In this exercise, the strain along [1-100] under uniaxial stress is varied until the uniaxial stress of BaTiO3 (P6_3/mmc) equals -2.204 GPa within 0.400 GPa. The values are calculated with PBE using the unnamed code. The admissible settings for a run are -2, -1, +1 and +2 %. No other values can be treated.

We begin at -2 %, which yields -4.476 GPa. As the value found so far is too low and more stretching needs more tensile stress, the search continues with +1 %. The result at this setting is 2.067 GPa. A straight line through the last two runs reaches the target at about -1.0 %. The nearest available setting is -1 %, which gives -2.183 GPa. This agrees with the target within the tolerance, and the search concludes.